This section locates the pressure at which the calculated lattice parameter c of Ti4AlSiC2 (Pm) equals 7.20 Å, within 0.01 Å. All runs use PBEsol in Quantum ESPRESSO. Calculations are available only at 0, 5, 10, 15 and 20 GPa.

The search begins at 10 GPa, with a result of 7.27 Å. 20 GPa is chosen next because the value is too high and pressure usually shortens the lattice parameters. This run gives 7.14 Å. The last two results, joined by a straight line, meet the target at roughly 15.4 GPa. At 15 GPa, the nearest setting, the calculation yields 7.20 Å. The search is complete after three runs, since this value matches the target within the tolerance.